## Matching a target maximum zone-centre phonon frequency without LO shift within a set of crystals of the CsCl type

The task is to pick, from 10 crystals of the CsCl type, a crystal whose maximum zone-centre phonon frequency without LO shift is 188 cm⁻¹, within 6 cm⁻¹. The maximum zone-centre phonon frequency without LO shift is computed with PBE in GPAW, one candidate after another.

Here is the volume per atom for each candidate, taken from earlier calculations:

| candidate | volume per atom (Å³) |
|---|---|
| FePt | 14.3 |
| CaCd | 28.4 |
| MnPt | 15.3 |
| AgW | 16.6 |
| MnAl | 12.8 |
| IrSi | 13.6 |
| CoPt | 13.7 |
| FeRu | 13.0 |
| TaRu | 16.0 |
| AlIr | 13.7 |

For crystals of the CsCl type, earlier results show that those with a larger volume per atom mostly have a lower maximum zone-centre phonon frequency without LO shift. That helps decide which candidate to try next.

The first candidate, TaRu, gives 138 cm⁻¹. That falls short, so the next candidate is FeRu, with a smaller volume per atom of 13.0 Å³. Its result is 191 cm⁻¹. That is within tolerance, so this crystal is the answer to the search.